The task is to find a crystal with an effective electron mass of 0.371 mₑ, within 0.030 mₑ, among 11 crystals of space group Imm2. The effective electron mass of each candidate is computed separately with PBEsol in SIESTA 5.4.2. All structures had been relaxed with PBE before these calculations were made.

The table lists the band gap of every candidate, taken from earlier calculations.

| candidate | band gap (eV) |
|---|---|
| MgZn4Te4Se | 1.25 |
| YAlInN3 | 1.13 |
| BaSrTi2O6 | 2.12 |
| Hf2Si4SnPbO16 | 1.09 |
| Al2Ga3SbAs4 | 0.40 |
| ZnCd4Te5 | 0.61 |
| YScInN3 | 1.08 |
| LaYAl2O6 | 4.10 |
| Zr3Ge3N8 | 0.63 |
| YAlGaN3 | 1.32 |
| SiGeC14 | 1.52 |

Among crystals of space group Imm2, a larger band gap mostly goes with a larger effective electron mass, according to earlier results. The search uses this rule. For Zr3Ge3N8, the first candidate, the calculation gives 0.252 mₑ. The result is below target, so a larger band gap is called for. YScInN3 has 1.08 eV and comes out at 0.380 mₑ. This crystal is the one sought, and the search ends.